The pressure at which the lattice parameter a of Na3ScI6 (Fm-3m) reaches 11.122 Å, within 0.040 Å, is sought here by calculations with PET-MAD-S 1.6 in UPET. The settings considered here are restricted to 0, 1.5, 3, 4.5 and 6 GPa.

The first run, at 0 GPa, yields 11.805 Å.

It is known that pressure usually shortens the lattice parameters. With the current value too high, the calculation was therefore repeated at 3 GPa, which yielded 11.282 Å.

A straight line through the last two runs reaches the target at about 3.9 GPa. The nearest available setting, 4.5 GPa, gives 11.120 Å.

This lies within the tolerance, and the search was concluded after three runs.